Among 10 crystals of space group P6_3/mmc, a crystal with a shear modulus of 39.8 GPa is sought, with a tolerance of 3.0 GPa. Each candidate is calculated in turn, using PET-OMat-S in UPET 0.3.1.

The table below lists the mean nearest-neighbour distance for each candidate. The values come from earlier calculations.

```
candidate  mean nearest-neighbour distance (Å)
GaGeN2                                    1.88
Na2SnPb                                   3.17
HfCu3                                     2.64
Ti2TaCrC2                                 2.24
Nb2Co3Ru                                  2.51
Hf2ZnC                                    2.45
ZrAs                                      2.71
Ni2Mo                                     2.45
YCdGe                                     2.88
WN                                        2.18
```

Earlier results for crystals of space group P6_3/mmc show that those with a larger mean nearest-neighbour distance mostly have a lower shear modulus. This guides the choice of candidates.

The first candidate, Ti2TaCrC2, gives 108.2 GPa.

The result is above the target. The next candidate, HfCu3, has a larger mean nearest-neighbour distance of 2.64 Å and gives 26.6 GPa.

A straight line through the last two results puts the target at a mean nearest-neighbour distance of about 2.58 Å. Of the crystals left, Nb2Co3Ru comes nearest (2.51 Å) and gives 86.5 GPa.

The search closes here without a result. The rule that guided it, applied to the values obtained, calls for a mean nearest-neighbour distance from 2.51 Å to 2.64 Å. No untried candidate lies in that range. Of the crystals computed, HfCu3 came closest, with 26.6 GPa.